Exercise: screening films with (010) faces for a target ionisation energy

The task is to find, among 12 films with (010) faces, a crystal with an ionisation energy of 6.623 eV, within 0.100 eV. The ionisation energy is computed for one candidate after another, using RPBE in GPAW. The geometries used here come from an earlier relaxation with PBEsol. Before starting, we collect the band gap of each candidate. These results come from earlier calculations and appear in the table below.

```
candidate       crystal structure              film  band gap (eV)
GeSnO4(010)                  Cmmm             9.8 Å            1.0
HfTiO4(010)              P2_12_12            10.1 Å            2.8
Ta2O5(010)                   Pmmn            19.5 Å            0.8
AlInAsP(010)                   Cc             8.2 Å            1.4
AlIn2P3(010)                 Imm2            18.2 Å            1.3
BaCSNCl(010)               P2_1/m             4.6 Å            4.3
TiGeO4(010)                  Cmmm            12.9 Å            1.4
AlInCu2O4(010)               C2/m             4.6 Å            0.4
Si3Sn(010)                   Fmm2  14.4 Å, H-capped            0.7
GaInN2(010)                    Cm             6.7 Å            1.0
AlGa2Sb3(010)                Imm2            19.5 Å            0.6
Al5As2P3(010)                Imm2             9.8 Å            1.0
```

Among films with (010) faces, a larger band gap mostly goes with a higher ionisation energy. This is known from earlier results. It helps us choose the next candidate.

A first calculation for AlInCu2O4(010) yields an ionisation energy of 4.366 eV. We are below the target. We therefore move to a larger band gap. The candidate HfTiO4(010) has 2.8 eV and gives 6.626 eV. This lies within the tolerance. The search therefore stops at this crystal.